**MgScGaO4 (R3m): setting the strain normal to the plane by biaxial strain in the (0001) plane**

The task: find the biaxial strain in the (0001) plane at which the strain normal to the plane of MgScGaO4 (R3m) comes to -0.706 %, within 0.200 %. The runs use PET-OMAD-S in UPET. For this search, the available settings are -1.6, -0.8, +0.8 and +1.6 %. Values in between cannot be calculated.

First try: +1.6 %. This gives -1.505 %.

Here the result is too low. It is known that a crystal that is stretched in a plane usually gets thinner across it. Following this, we try +0.8 %. It yields -0.760 %.

This is within the tolerance. The search ends.